Among 10 crystals of space group P2/m that contain selenium, the crystal with a density of 6.04 g/cm³, within 0.06 g/cm³, was searched for by calculating candidates individually with PBE+D3(BJ) in VASP 6.6.1.

The following table gives the known mean atomic mass of each candidate.

```
candidate,mean atomic mass (u)
ZrHf3Se8,104.87
VAlSe2S2,50.00
TiPtSe4,93.14
TaGaSe4,94.43
VInSe4,80.27
TaInSe4,101.94
VBiTe2Se2,112.18
Mo2Se3S,76.81
TaAlSe4,87.30
ZrHfTa2Se8,105.28
```

The selection relied on a trend seen in earlier results for crystals of space group P2/m that contain selenium, in which a higher mean atomic mass usually accompanies a higher density.

The initial candidate was ZrHf3Se8, whose density came out at 7.18 g/cm³.

The result lies above the target. The next candidate, VInSe4, has a lower mean atomic mass (80.27 u) and gave 6.05 g/cm³.

This crystal thus satisfies the target of 6.04 g/cm³ and concludes the search.